# Finding a suitable band gap among crystals that contain aluminium

We have 11 crystals that contain aluminium and want one with a band gap of 2.37 eV, within 0.20 eV. The band gap is calculated for one candidate at a time, with HSE06@PBE using GPAW. The crystal structures were relaxed beforehand with PBE, a different method from the one used for these values.

The table below gives the known mean atomic mass of each candidate.

| candidate | structure | mean atomic mass (u) |
|---|---|---|
| Sr4TaNbAl2O12 | I4/mmm | 43.5 |
| CsAlBr4 | Pnma | 79.9 |
| AlGa3P4 | R3m | 45.0 |
| LiAlSi2O6 | C2/c | 18.6 |
| Al2SbAs | P-4m2 | 62.7 |
| AlIn3P4 | P-43m | 61.9 |
| Al4BiSb2As | I-42m | 79.4 |
| Ca2TaAlO6 | P4/mmm | 38.4 |
| SrAl4PbTe8 | P422 | 101.7 |
| AlGa3As2P2 | Fmm2 | 56.0 |
| Al2SiO5 | Pnnm | 20.3 |

Earlier results for crystals that contain aluminium show that those with a higher mean atomic mass mostly have a smaller band gap, and this guides the choice of candidates. Our first choice is Al4BiSb2As, and its band gap turns out to be 1.26 eV. As the value falls short of the target, a crystal with a lower mean atomic mass is chosen next. This is AlIn3P4, at 61.9 u, and the result is 1.74 eV. A straight line through the last two results puts the target at a mean atomic mass of about 38.9 u. Of the remaining candidates, Ca2TaAlO6 comes nearest, with 38.4 u, and gives 3.53 eV. Joining the last two results with a straight line points to a mean atomic mass near 53.6 u. The closest remaining candidate is AlGa3As2P2, at 56.0 u, which yields 1.88 eV. A linear estimate from the two most recent results suggests a mean atomic mass of roughly 50.8 u. The closest candidate left is AlGa3P4, at 45.0 u, which yields 2.28 eV. Since the result lies within the tolerance of the target, this is the crystal we were searching for.